**Searching crystals that contain oxygen for a target elastic constant C11**

Which of 17 crystals that contain oxygen has an elastic constant C11 of 222.39 GPa, within 10.00 GPa? The elastic constant C11 is calculated with MACE-MPA-0 in MACE 0.3.16, one candidate at a time.

Before the search, the volume per atom of each candidate is known from previous calculations, as listed below.

```
candidate    structure  volume per atom (Å³)
Na2Li2TeO         R-3m                20.920
Y2ZnO4             R3m                14.896
MgSc2Si2O8       P-3c1                13.375
CaLi2Si2O6         R-3                13.781
Ba3Zr2HfO9      P4/mmm                15.239
Na2SrSnO4        P-6m2                16.606
BaPbO2          P4/mmm                20.051
MnCdO2            R-3m                12.642
Zn2GaIn3O8        R-3m                12.618
La2ScTiO6        Fm-3m                12.806
LiGaIr4O8        F-43m                11.300
MgScGaO4           R3m                11.605
NaSr2BrO6        Fm-3m                12.805
Y2Si3N4O3      P-42_1m                11.994
Ba3Zr2TiO9      P4/mmm                14.694
LiInO           P4/mmm                13.589
RbK2Cr2AgO8      P-3m1                17.571
```

The choice of candidate rests on a trend from earlier results for crystals that contain oxygen. Those with a larger volume per atom mostly show a lower elastic constant C11.

The calculation for MgScGaO4, the first candidate, gives 241.64 GPa. The result is too high. With a larger volume per atom of 11.994 Å³, Y2Si3N4O3 is next and gives 307.69 GPa. The result for Y2Si3N4O3 moved away from the target, against the rule of thumb. So the volume per atom is not all that counts, and the search goes on. As the value was above the target, Ba3Zr2TiO9 was calculated next, having a larger volume per atom, 14.694 Å³. It gave 281.48 GPa. The linear estimate from the last two results places the target near a volume per atom of 20.781 Å³. The closest candidate left is Na2Li2TeO (20.920 Å³), which yields 0.33 GPa. From a straight line through the two latest results, the target lies at a volume per atom of roughly 16.003 Å³. We take Na2SrSnO4, with 16.606 Å³, and obtain 78.87 GPa. Too low, so we move to a smaller volume per atom. For Y2ZnO4, with 14.896 Å³, the result is 222.29 GPa. Its value matches the target of 222.39 GPa within the tolerance, so this is the crystal we were looking for.